### Biaxial strain in the (001) plane needed for a given band gap in TiO2 (rutile)

We look for the biaxial strain in the (001) plane that brings the band gap of TiO2 (rutile) to 1.90 eV, within 0.01 eV, using LDA calculations in Quantum ESPRESSO. Only the settings 0, +1.2, +2.4 and +3.6 % are available for runs.

At 0 % the first run gives 1.85 eV. An extreme setting was tried first, and its value is too low. The search therefore moves to the remaining side, starting with +2.4 %, which yields 1.91 eV. This lies within the tolerance of the target, so no further run is needed. Total: two runs. Exactly 1.90 eV would lie at about +2.00 %, by interpolation between runs.